This exercise looks for a volume per atom of 19.127 Å³, within 0.300 Å³, among 12 crystals that contain sulfur. Candidates are run one after the other with SG4 in VASP.

The following table gives the known mean atomic mass for each candidate.

| candidate | mean atomic mass (u) |
|---|---|
| HgS (zinc blende) | 116.33 |
| AlAgS2 (P-4m2) | 49.74 |
| InS (rock salt) | 73.44 |
| Ga3CuP2S2 (P-4m2) | 49.85 |
| Ga2TeS2 (I4_1md) | 66.23 |
| In4Cu4Se7S (Imm2) | 81.15 |
| ZnS (wurtzite) | 48.72 |
| Cu2SnS3 (Imm2) | 57.00 |
| In2SeS (P4/mmm) | 85.17 |
| Ga2TeSeS (Cc) | 75.62 |
| AlCuSeS (I2_12_12_1) | 50.39 |
| MgCdSeS (Pmm2) | 61.94 |

Among crystals that contain sulfur, a higher mean atomic mass has mostly gone with a larger volume per atom in earlier results. The search uses this to choose candidates. First we calculate AlCuSeS: the volume per atom is 19.513 Å³. The result exceeds the target. We pick a crystal with a lower mean atomic mass, AlAgS2 at 49.74 u, and obtain 20.559 Å³. With AlAgS2 the result got worse, contrary to the rule of thumb. This shows that the mean atomic mass is only a rough guide. We continue. Since the value is above the target, the next choice is ZnS, whose mean atomic mass is lower at 48.72 u. The result is 19.221 Å³. The search ends with this crystal, which meets the target after three runs.